# Setting the density of ZrHf2NbO8 (Pmm2) by means of strain along [100] under uniaxial stress

Runs with PBE in VASP 6.6.1 are used to find the strain along [100] under uniaxial stress at which ZrHf2NbO8 (Pmm2) reaches a density of 8.316 g/cm³. A deviation of up to 0.004 g/cm³ is accepted. Calculations are available only at -1.5, -0.75, 0, +0.75 and +1.5 %.

At 0 %, the first run gives 8.281 g/cm³. A result that is too low calls for a change of setting. The change is chosen because stretching a crystal usually lowers its density. −0.75 % is taken next. It yields 8.300 g/cm³. A straight line through the last two runs reaches the target at about −1.38 %. The nearest available setting is −1.5 %. It gives 8.318 g/cm³. The result matches the target of 8.316 g/cm³ within the tolerance. No further run is needed.